**Searching crystals of two elements for a target transverse speed of sound**

A transverse speed of sound of 5.780 km/s is wanted, within 0.100 km/s. The candidates are 12 crystals of two elements. Each is calculated in turn, with PET-OMAD-S in UPET. Values of volume per atom from earlier calculations are available for all candidates. They are shown here.

| candidate | volume per atom (Å³) |
|---|---|
| MgAg2 (Immm) | 17.188 |
| YZn (R-3m) | 24.048 |
| NaCl (rock salt) | 22.075 |
| Li2O (antifluorite) | 8.002 |
| CsF (rock salt) | 26.275 |
| SrRh2 (cubic Laves) | 18.387 |
| NaBr (rock salt) | 26.113 |
| LuPd3 (Cu3Au type) | 16.279 |
| TaMo2 (Fmmm) | 16.018 |
| Ag3Rh (Cu3Au type) | 15.798 |
| Al2Mo (CdI2 type) | 14.899 |
| Si5C (P3m1) | 16.507 |

Earlier results are available for crystals of two elements. They show that those with a larger volume per atom mostly have a lower transverse speed of sound, and the candidates are chosen accordingly. The first candidate is NaCl. Its transverse speed of sound comes out as 2.641 km/s. The result is too low. A smaller volume per atom is therefore sought. Al2Mo is chosen (14.899 Å³), and it gives 3.743 km/s. The value is too low. The next candidate, Li2O, has a smaller volume per atom (8.002 Å³). For it, 5.794 km/s is obtained. This crystal meets the requirement. The search is finished after three runs.